**Searching films that contain germanium for a wanted minimum direct gap**

I want to find which of 12 films that contain germanium has a minimum direct gap of 0.85 eV, within 0.10 eV. I calculate the minimum direct gap one candidate at a time with PBE in GPAW.

Below is the mean nearest-neighbour distance of each candidate, taken from earlier calculations.

| candidate | crystal structure | film | mean nearest-neighbour distance (Å) |
|---|---|---|---|
| Si3GeC2(100) | Imm2 | 8.1 Å | 1.9646 |
| Cs2GeF6(110) | Fm-3m | 9.7 Å | 2.1316 |
| Ge2SiN4(010) | P2_1/m | 6.1 Å | 1.7458 |
| GeSe2(100) | Fdd2 | 12.7 Å | 2.3744 |
| GeO2(0001) | P3_121 | 11.6 Å | 1.7707 |
| GeSnO4(100) | P-42_1m | 7.0 Å | 1.9117 |
| GeSn2Te2Se(11-20) | P3m1 | 6.5 Å | 2.7356 |
| Ba6SiGeI4(010) | Fdd2 | 10.7 Å | 3.3232 |
| ZnGeP2(110) | I-42d | 5.8 Å | 2.3212 |
| Si6GeC(11-20) | P3m1 | 9.2 Å | 2.1780 |
| In2Ge2O7(110) | C2/m | 15.9 Å | 1.8517 |
| SiGeO4(110) | C222_1 | 10.1 Å | 1.6782 |

Among films that contain germanium, a larger mean nearest-neighbour distance has mostly gone with a smaller minimum direct gap in earlier results, so I let that guide which candidate to try.

The first run, on Ge2SiN4(010), gives 1.24 eV. Too high, so I move to a larger mean nearest-neighbour distance and pick In2Ge2O7(110) (1.8517 Å). The result is 1.64 eV. With In2Ge2O7(110) the value went the wrong way, contrary to the rule of thumb. The mean nearest-neighbour distance alone does not decide it, and I go on. To bring the value down I go to a larger mean nearest-neighbour distance: Cs2GeF6(110) at 2.1316 Å gives 5.81 eV. The result for Cs2GeF6(110) moved away from the target, against the rule of thumb, so the mean nearest-neighbour distance is not all that counts. I continue the search. To bring the value down I go to a larger mean nearest-neighbour distance: Ba6SiGeI4(010) at 3.3232 Å gives 0.41 eV. That is too low, so I take a crystal with a smaller mean nearest-neighbour distance: GeSn2Te2Se(11-20), with 2.7356 Å. It gives 0.85 eV. So this is the one, found after five runs.